Which of the films with (110) faces has the electron affinity I want?

The aim is a crystal with an electron affinity of 2.257 eV, within 0.100 eV, chosen from 13 films with (110) faces. Candidates are calculated one by one with r2SCAN in GPAW 26.7.0. Earlier calculations give me the band gap for each candidate, as follows.

```
candidate	crystal structure	film	band gap (eV)
TaC(110)	zinc blende	6.8 Å	0.29
Si2N2O(110)	Cmc2_1	9.4 Å	4.28
Cs2IBr(110)	P4/mmm	9.3 Å	4.29
Ta2O5(110)	C2/c	9.1 Å	3.47
BeS(110)	zinc blende	20.7 Å	3.35
GaSb(110)	zinc blende	13.0 Å	0.68
Na2Se(110)	antifluorite	9.7 Å	2.59
BeSiAs2(110)	I-42d	11.3 Å	0.70
CdS(110)	zinc blende	12.4 Å	1.88
AlP(110)	zinc blende	3.9 Å	2.66
Cd3TeSe2(110)	Cmc2_1	8.7 Å	1.91
HfO2(110)	I4_1/amd	8.4 Å	4.44
SnS2(110)	I-42d	7.8 Å	2.01
```

I rely on a pattern seen earlier for films with (110) faces: those with a larger band gap mostly show a smaller electron affinity.

Starting with BeS(110), I get 3.379 eV. Too high, then. I move to HfO2(110), whose band gap is larger at 4.44 eV, and get 2.157 eV. That is within the tolerance, so this is the crystal I was looking for.